Setting the band gap of TiO2 (I4_1/amd) by varying the strain along [110] under uniaxial stress

At which strain along [110] under uniaxial stress does the band gap of TiO2 (I4_1/amd) reach 2.08 eV, within 0.01 eV? Runs with PBEsol in FLEUR MaX-R8.1 answer this. The choice is limited to -2, -1, 0, +1 and +2 %, since calculations are possible at these settings and at no others.

Starting at -1 %, the result is 2.13 eV. That is too high, and one run does not show which way to go, so a second run follows at +1 %. It gives 2.07 eV. Since the result is within the tolerance, the search ends. Exactly 2.08 eV would fall near +0.67 %, interpolated from the runs.